Finding the strain along [110] under uniaxial stress that gives ScInN2 (P4/mmm) the wanted maximum zone-centre phonon frequency without LO shift

The maximum zone-centre phonon frequency without LO shift of ScInN2 (P4/mmm) should come to 484.44 cm⁻¹, within 0.60 cm⁻¹. I searched for the strain along [110] under uniaxial stress that does this, using SevenNet-l3i5+D3(BJ) in SevenNet 0.13.0. Keep in mind that the settings are limited to -3, -2, -1 and 0 %.

At 0 %, the result was 488.46 cm⁻¹.

My first run was at an end of the range. The value came out too high. That leaves settings on one side only, so I moved to -1 %. It gives 484.44 cm⁻¹. This lies within the tolerance of the target. The search took two runs.